**Matching the defect formation energy to a target across rhenium vacancies**

The goal is a defect formation energy of 2.3 eV, to within 0.2 eV, among 11 rhenium vacancies. Candidates are calculated one after another with PBEsol in VASP 6.6.1. The candidates and their outward shifts of the neighbours, as obtained in earlier calculations:

| candidate | crystal structure | defect | mean outward shift of neighbours (Å) |
|---|---|---|---|
| ReSeS | F-43m | Re vacancy, cell of 23 atoms | -0.030 |
| RuRe | R-3m | Re vacancy, cell of 31 atoms | -0.051 |
| NbReSi | P-62m | Re vacancy, cell of 26 atoms | -0.180 |
| ReB2 | P6_3/mmc | Re vacancy, cell of 23 atoms | -0.022 |
| Re | hcp | Re vacancy, cell of 35 atoms | -0.024 |
| ReWO6 | P4/mmm | Re vacancy, cell of 31 atoms | 0.055 |
| Ti2ReB2 | P4/mbm | Re vacancy, cell of 29 atoms | -0.004 |
| Re3As2S3 | P-62m | Re vacancy, cell of 23 atoms | 0.016 |
| VReB4 | P-6m2 | Re vacancy, cell of 23 atoms | 0.020 |
| ReMoTe2S2 | Imm2 | Re vacancy, cell of 23 atoms | -0.122 |
| Ru3Re | P6_3/mmc | Re vacancy, cell of 23 atoms | -0.009 |

Earlier results for rhenium vacancies show that those with a larger outward shift of the neighbours mostly have a higher defect formation energy. This guides the choice of candidates.

The Re vacancy in VReB4 comes first and gives 6.7 eV.

The value exceeds the target, so the next candidate has a smaller outward shift of the neighbours. The Re vacancy in RuRe, at -0.051 Å, gives 3.1 eV.

Too high, so next comes a crystal with a smaller outward shift of the neighbours: the Re vacancy in ReMoTe2S2, at -0.122 Å. It gives 2.4 eV.

This is the crystal that was looked for. Total: three runs.